**Finding the share of S replaced by Se that gives MgS (rock salt) the wanted lattice parameter a**

Task: find the share of S replaced by Se at which the lattice parameter a of MgS (rock salt) reaches 5.172 Å, within 0.010 Å. We answer this with r2SCAN+D3(BJ)-ATM calculations in the unnamed plane-wave code. Pick the setting from this list: 0, 50, 75 and 100 %. Other values cannot be run.

Run 1 is at 100 %. We get 5.445 Å. The first setting was at the edge of the range. Its result is too high. The remaining settings all lie on one side of it. Next comes 50 %, which gives 5.316 Å. The result moved toward the target but did not reach it. So we go on to 0 % and get 5.178 Å. That meets the target of 5.172 Å. No more runs are needed.